**The strain along [010] under uniaxial stress at which LaTa3O9 (C2/m) reaches a target volume per atom**

Which strain along [010] under uniaxial stress gives LaTa3O9 (C2/m) a volume per atom of 14.468 Å³, within 0.007 Å³? We address this with SevenNet-0 calculations in SevenNet. Calculations are available only at -1, 0, +1 and +2 %.

We start at 0 %. This gives 14.416 Å³.

The result to date is too low. The next step follows from the fact that stretching a crystal usually gives it more volume. Setting +2 % gives 14.512 Å³.

Fitting a straight line to the last two points gives roughly +1.1 %. The nearest setting we can use is +1 %. It returns 14.464 Å³.

This is within the tolerance, so no further run is needed.